Finding the biaxial strain in the (0001) plane that gives Co2NiIrAs2 (P-62m) a target strain normal to the plane

I look for the biaxial strain in the (0001) plane that gives Co2NiIrAs2 (P-62m) a strain normal to the plane of -2.0 %, within 0.4 %. Method: PBE, run in VASP. I have no settings other than -2, -1, +1 and +2 % to work with.

The first run, at -2 %, gives 4.1 %. I need to correct a value that is too high. Given that a crystal that is stretched in a plane usually gets thinner across it, the setting to try is -1 %. It yields 2.0 %. The last two points, joined by a straight line, put the target near +0.9 %. Closest available: +1 %. It gives -1.9 %. This is close enough to -2.0 %. The search ends after three runs.